# Finding the biaxial strain in the (0001) plane that gives La4ZrSi2O12 (R-3) the wanted band gap

Question: at which biaxial strain in the (0001) plane does La4ZrSi2O12 (R-3) reach a band gap of 6.235 eV, to within 0.004 eV? The answer comes from HSE06@PBE calculations run in GPAW 26.7.0. For the structures, we relied on a prior relaxation with r2SCAN. Keep in mind that results exist only at -2.4, -1.6, -0.8 and 0 %.

The first run, at 0 %, gives 6.245 eV. An extreme setting was tried first. The value there is too high. Only one direction is left open. Setting -0.8 % is run next. It yields 6.235 eV. That counts as a match for the target, and the search ends here after two runs.